The aim is the strain along [11-20] under uniaxial stress that brings the volume per atom of SiGe2 (P3m1) to 21.52 Å³ within 0.02 Å³. The calculations use Tersoff in LAMMPS. Calculations are available only at -1.5, -0.75, 0, +0.75 and +1.5 %.

At 0 %, the first calculation yields 21.71 Å³. It is known that stretching a crystal usually gives it more volume. As the result was too high, the search moved to −1.5 % and obtained 21.53 Å³. The target of 21.52 Å³ is thus met within the tolerance, and the search stops here.